For ZnS (zinc blende), we look for the pressure at which the minimum direct gap equals 2.34 eV to within 0.02 eV. Each run uses PBEsol in VASP. The setting can take the values 0, 2.5, 5, 7.5 and 10 GPa, and runs at intermediate settings are not possible.

We start at 2.5 GPa and obtain 2.22 eV. The first value is too low, and one point gives no direction. The run at 0 GPa returns 2.09 eV. The straight line through the last two results meets the target at roughly 4.8 GPa. Running at the nearest setting, 5 GPa, gives 2.33 eV. The result is close enough to 2.34 eV, and no further runs are needed.